## Search for the share of Te replaced by S that yields a specified mean nearest-neighbour distance in Bi4Sb2Te9 (single layer)

The question addressed here is which share of Te replaced by S yields a mean nearest-neighbour distance of 2.900 Å for Bi4Sb2Te9 (single layer), within 0.020 Å. It is answered by PET-OMAD-S calculations in UPET. Only the settings 0, 33.3, 55.6, 77.8 and 100 % could be sampled in the runs.

Starting at 55.6 %, the calculation yields 2.779 Å. As the value is too low and one run gives no indication of the direction to take, the calculation is repeated at 77.8 %, yielding 2.750 Å. The previous step went in the wrong direction, so the next calculation is performed at 33.3 %, on the other side, and gives 2.890 Å. The target value, 2.900 Å, is thus reached within the tolerance, and the search was stopped.